Here 12 crystals of three elements are searched for a density of 4.1 g/cm³, within 0.4 g/cm³. PBE runs in VASP 6.6.1 take them one after another. Candidates with their known mean atomic mass:

\begin{tabular}{lr}
\hline
candidate & mean atomic mass (u) \\
\hline
SrAs2O6 (P-31m) & 37.1 \\
AuPdSn2 (P-3m1) & 135.2 \\
ZrCo6Ge6 (P6/mmm) & 67.7 \\
CaZrO3 (R-3) & 35.9 \\
ZrHfO4 (I4\_1/amd) & 55.6 \\
Hf3Si4N7 (Immm) & 53.3 \\
Cs2TeBr6 (Fm-3m) & 97.0 \\
Hf5CN4 (C2/m) & 96.0 \\
Fe2PdPt (P4/mmm) & 103.3 \\
Ta8C3N5 (Pmmm) & 97.1 \\
Na6CO (P-6m2) & 20.7 \\
In2HgS4 (P-42m) & 79.8 \\
\hline
\end{tabular}

The choice rests on earlier results for crystals of three elements. There, the density is mostly higher where the mean atomic mass is higher. A first run on SrAs2O6 returns a density of 4.7 g/cm³. Above target, so CaZrO3 is chosen for its lower mean atomic mass of 35.9 u. It yields 4.3 g/cm³. With this result, the crystal sought is identified.